Aim: find which of 14 crystals that contain indium has an elastic constant C11 of 75.19 GPa, within 10.00 GPa. The elastic constant C11 is calculated with PBEsol in Quantum ESPRESSO 7.5, one candidate at a time. Earlier calculations give the formation energy of each candidate. The table lists them.

| candidate | structure | formation energy (eV/atom) |
|---|---|---|
| InPO4 | P3_121 | −2.0318 |
| Al2InAs2P | I-4m2 | −0.3753 |
| Ga2InSb2P | I-4m2 | −0.1064 |
| AlIn2Sb3 | P3m1 | −0.0664 |
| In3Pd | Cu3Au type | −0.0958 |
| RbInH4 | I-4m2 | −0.0437 |
| NbInPt | half-Heusler | −0.4264 |
| AlInO3 | R32 | −2.3020 |
| AlGa3In2N6 | P31m | −0.5340 |
| ScInCu2 | Heusler | −0.3551 |
| LiInO2 | P4_12_12 | −1.7220 |
| ScInN2 | P4/mmm | −0.9146 |
| YIn3 | Cu3Au type | −0.4935 |
| ScGa2InO6 | P3m1 | −2.1634 |

The choice uses a trend seen before in crystals that contain indium. Crystals of this kind with a higher formation energy mostly have a lower elastic constant C11.

1. Run 1 is for RbInH4. It gives 14.78 GPa.
2. Too low. So the next candidate has a lower formation energy. This is YIn3, at −0.4935 eV/atom. Result: 100.29 GPa.
3. A straight line through the last two results puts the target at a formation energy of about −0.3615 eV/atom. Of the candidates left, ScInCu2 comes nearest with −0.3551 eV/atom, and it gives 150.63 GPa.
4. This step went away from the target, although the rule of thumb said otherwise. So the formation energy does not explain everything. ScInCu2 is set aside, and the search continues. Since the result is too high, the next candidate has a higher formation energy. AlIn2Sb3 (−0.0664 eV/atom) gives 81.13 GPa.

The result is within the tolerance. This crystal is the answer. The search took four runs.